Which of 11 crystals of space group R3m that contain nitrogen has a maximum zone-centre phonon frequency without LO shift of 568.8 cm⁻¹, within 9.0 cm⁻¹? To find out, we calculate the maximum zone-centre phonon frequency without LO shift with MACE-MPA-0 in MACE for one candidate after another. The table below lists the mean nearest-neighbour distance of each candidate, taken from earlier calculations.

| candidate | mean nearest-neighbour distance (Å) |
|---|---|
| GaAlN2 | 1.91 |
| B4As2PN | 1.88 |
| Y2ScAlN4 | 2.28 |
| Ga2In2Sb3N | 2.48 |
| YSc2AlN4 | 2.22 |
| Ni3Sn2IN | 2.15 |
| Y2ScGaN4 | 2.31 |
| Al5P3N2 | 2.12 |
| Al5AsP3N | 2.24 |
| Hf2NbCr2N5 | 2.16 |
| Ti4VCN4 | 2.10 |

The choice is guided by what earlier results show for crystals of space group R3m that contain nitrogen: where the mean nearest-neighbour distance is larger, the maximum zone-centre phonon frequency without LO shift is mostly lower.

For the first candidate, B4As2PN, the maximum zone-centre phonon frequency without LO shift comes out as 823.7 cm⁻¹.

The result lies above the target, so the search moves to a larger mean nearest-neighbour distance. Y2ScGaN4, at 2.31 Å, gives 566.8 cm⁻¹.

This crystal is the one the search was for. It took two runs to find it.